# Selection by band gap among crystals that contain gallium

Calculations with LDA in CP2K are used to identify, among 9 crystals that contain gallium, a crystal with a band gap of 1.01 eV, within 0.10 eV. Candidates are taken one at a time. These calculations used structures relaxed in advance with PBE. Known values of the mean atomic mass for all candidates are given in the table.

| candidate | structure | mean atomic mass (u) |
|---|---|---|
| CaLaGaO4 | I4mm | 44.7 |
| Ga8P5N3 | I4/mmm | 47.2 |
| Y2Al3GaN6 | Cm | 34.4 |
| AlGaO3 | R32 | 28.9 |
| GaFeAs2O6 | R3m | 37.1 |
| AlGaS3 | C2/m | 38.6 |
| Ti2GaCuO6 | P4/mmm | 32.5 |
| Zn4GaNi5 | P4/m | 62.5 |
| AlGa3In4SbN7 | Pm | 57.2 |

Among crystals that contain gallium, earlier calculations indicate that those with a higher mean atomic mass generally have a smaller band gap, and the selection was made on this basis.

The search begins with AlGa3In4SbN7, which gives 0.00 eV.

The result lies below the target, so Ga8P5N3, whose mean atomic mass is lower at 47.2 u, is calculated next. It yields 0.00 eV.

The value falls short of the target. The next candidate therefore has a lower mean atomic mass: AlGaS3, at 38.6 u, which gives 1.01 eV.

This crystal is therefore the one sought.